Search over biaxial strain in the (001) plane for Si2N2O (Cmc2_1). Goal: density = 2.86 g/cm³ within 0.01 g/cm³. Runs: PBEsol, the unnamed code. Runs are available only at -2.4, -1.6, -0.8 and 0 %.

Start at 0 %. Result: 2.78 g/cm³.
The result is too low, and stretching a crystal usually lowers its density. That points to -0.8 %, which was run next and gives 2.82 g/cm³.
Estimate by straight line: -1.60 %. Next run at -1.6 %: 2.86 g/cm³.
This is within the tolerance around the target of 2.86 g/cm³, so the search ends here after three runs.